Here, 9 films that contain nitrogen are candidates. One of them should have a minimum direct gap of 0.566 eV, within 0.090 eV. The candidates are calculated one by one with PBEsol, using VASP. For each candidate, mean nearest-neighbour distance has already been calculated. The results are given in the table.

| candidate | crystal structure | film | mean nearest-neighbour distance (Å) |
|---|---|---|---|
| AlIn5N6(10-10) | P31m | 5.2 Å | 2.0129 |
| AlGaPN(11-20) | P3m1 | 8.6 Å | 1.9977 |
| Al2AsN(010) | Cm | 3.6 Å | 1.9542 |
| SiN2(001) | Pa-3 | 8.9 Å | 1.5927 |
| Sr4MgZnN4(100) | Cmmm | 8.1 Å | 2.1534 |
| AlBN2(010) | Cm | 5.3 Å | 1.5285 |
| YScInN3(010) | Imm2 | 9.4 Å | 2.2579 |
| GaAl3N4(100) | Pmn2_1 | 7.8 Å | 1.8491 |
| ScAlIn2N4(010) | – | 9 Å, Al at the surface | 2.1630 |

For films that contain nitrogen, earlier results indicate that a larger mean nearest-neighbour distance mostly goes with a smaller minimum direct gap. The candidates are chosen with this in mind. A first calculation is made for Sr4MgZnN4(100). It gives 0.205 eV. The result is too low. A smaller mean nearest-neighbour distance is therefore sought. AlIn5N6(10-10) is chosen (2.0129 Å), and it gives 0.324 eV. This is too low. So a crystal with a smaller mean nearest-neighbour distance is taken next: Al2AsN(010), with 1.9542 Å. It gives 2.345 eV. A linear estimate points to a mean nearest-neighbour distance of about 2.0059 Å. Among the remaining crystals, AlGaPN(11-20) is closest (1.9977 Å). For it, 1.069 eV is found. The search ends without a match. From the results so far and the search rule, the wanted crystal should have a mean nearest-neighbour distance between 1.9977 Å and 2.0129 Å. No untried candidate falls in this range. The closest result was obtained for AlIn5N6(10-10), at 0.324 eV.